### The density of crystals of space group P-43m: a search for a given value

This search aimed to find, among 9 crystals of space group P-43m, one whose density came within 0.10 g/cm³ of 4.88 g/cm³. Each candidate was calculated in turn with PET-OMAD-S+D3(BJ) using UPET 0.3.1. The following table lists the known mean atomic mass of each candidate.

```
candidate  mean atomic mass (u)
SnC7                      25.35
B4As3N                    35.25
GeC7                      19.59
Cu4SO                     50.37
AlB3P4                    22.91
SiC7                      14.02
Al3GaP4                   34.32
Cu4BrCl3                  55.05
AlB3As4                   44.89
```

The choice was guided by earlier results for crystals of space group P-43m, in which a higher mean atomic mass mostly went with a higher density.

Starting with Al3GaP4, the density was found to be 2.87 g/cm³. As the result lay below the target, Cu4BrCl3 was taken next for its higher mean atomic mass of 55.05 u, and it gave 4.91 g/cm³. This crystal therefore matched the target of 4.88 g/cm³, and the search was complete after two runs.